Using VASP with LDA, effective hole mass is calculated candidate by candidate to find which of 11 crystals of three elements reaches 1.9 mₑ within 0.1 mₑ. All structures had previously been relaxed at the PBE level.

Previously calculated values of the minimum direct gap for all candidates are collected in the table that follows.

| candidate | structure | minimum direct gap (eV) |
|---|---|---|
| Ti3Se2O4 | C2 | 1.28 |
| PbAs2S4 | Pnma | 0.87 |
| ScBiO3 | R32 | 2.24 |
| MgSiO3 | R3c | 4.98 |
| Al2SiO5 | Pnma | 4.96 |
| TiSi2O6 | C222 | 4.12 |
| ZnCd4Se5 | Imm2 | 0.31 |
| Al2AsP | Cm | 1.69 |
| Si7Ge8Sn | Cm | 0.31 |
| VCoSi | half-Heusler | 0.94 |
| YTaO4 | P2/c | 4.29 |

Within crystals of three elements, previous results link a larger minimum direct gap mostly to a larger effective hole mass. The next candidate is chosen with this in mind. The calculation for Al2AsP comes first and returns 0.3 mₑ. Since the value is too low, MgSiO3 is tried next, having a larger minimum direct gap of 4.98 eV. It yields 1.8 mₑ. This crystal is the one sought, and the search ends after two runs.